Question: which of 16 films that contain sulfur has an ionisation energy of 4.965 eV, within 0.090 eV? The ionisation energy is calculated for one candidate at a time, with PBEsol in VASP. Each candidate already has a calculated mean nearest-neighbour distance. These are:

| candidate | crystal structure | film | mean nearest-neighbour distance (Å) |
|---|---|---|---|
| Ge2TeS(11-20) | R3m | 10.0 Å | 2.505 |
| Zn5Si5C5S3O2(11-20) | – | 8 Å, O at the surface | 1.920 |
| Ba2S3(110) | I4_1md | 4.2 Å | 2.591 |
| OsS2(001) | Pa-3 | 11.2 Å | 2.254 |
| K2S(111) | antifluorite | 17.0 Å | 3.175 |
| SnS2(110) | I-42d | 10.2 Å | 2.354 |
| SrS(001) | rock salt | 14.9 Å | 2.960 |
| BaSnS2(010) | P2_1/c | 18.0 Å | 2.688 |
| Sn2TeS(010) | Cm | 8.5 Å | 2.725 |
| PbS(110) | rock salt | 8.3 Å | 2.727 |
| Cd2SeS(110) | – | 9 Å, S at the surface | 2.516 |
| CdHg4S5(100) | Imm2 | 6.2 Å | 2.486 |
| Te8S(100) | C2 | 3.7 Å | 2.674 |
| BaS(110) | rock salt | 11.2 Å | 3.079 |
| Li2S(110) | antifluorite | 22.1 Å | 2.427 |
| Pb3TeSeS(110) | I4mm | 9.3 Å | 2.881 |

Among films that contain sulfur, a larger mean nearest-neighbour distance mostly goes with a lower ionisation energy, according to earlier results. The choice follows this.

Starting with Ba2S3(110), the ionisation energy comes out at 4.228 eV. The result is below target. Next comes OsS2(001), whose mean nearest-neighbour distance is smaller at 2.254 Å, and it gives 4.977 eV. This is the crystal that was looked for, so the search stops here.